Here we want to know what biaxial strain in the (0001) plane brings the volume per atom of K4HgP2 (R-3m) to 36.09 Å³, within a tolerance of 0.09 Å³. Each step is a calculation with PBEsol using VASP. You cannot pick any value you like here. Runs are possible at 0, +0.8, +1.6 and +2.4 %, and at no other settings.

The first calculation, at +2.4 %, gives 36.28 Å³. So far the value is too high. Since stretching a crystal usually gives it more volume, the next setting should lie on the side this points to, so we try +1.6 %. It gives 35.81 Å³. No setting gives a result within the tolerance. The two neighbours +1.6 % and +2.4 % have results on either side of the target of 36.09 Å³, and +2.4 % is the closer of them with 36.28 Å³. A straight line between the two results would meet the target at about +2.08 %.